This search looked for a crystal among 12 crystals of space group Cmcm whose transverse speed of sound was 4.34 km/s to within 0.09 km/s. Each candidate was calculated separately with PET-OMat-S in UPET 0.3.1.

Earlier calculations had already given mean nearest-neighbour distance for every candidate. These values are listed below.

| candidate | mean nearest-neighbour distance (Å) |
|---|---|
| TiV2C | 2.219 |
| Fe3GeN | 2.011 |
| FeNi6Pt | 2.499 |
| Li2In | 2.820 |
| ZrV2C | 2.280 |
| MoSiGe | 2.646 |
| K2NiAs2 | 2.769 |
| Si3Ge | 2.385 |
| CaSi6 | 2.489 |
| TiAlAg2 | 2.815 |
| Li2NiAs2 | 2.527 |
| Na2NiAs2 | 2.653 |

The choice was guided by earlier results for crystals of space group Cmcm: in most of them, a larger mean nearest-neighbour distance came with a lower transverse speed of sound.

Starting with CaSi6, the result was 3.93 km/s.

Being too low, the value called for a crystal with a smaller mean nearest-neighbour distance. Si3Ge, at 2.385 Å, was chosen and gave 4.30 km/s.

This crystal was within the tolerance of the target, and the search ended after two runs.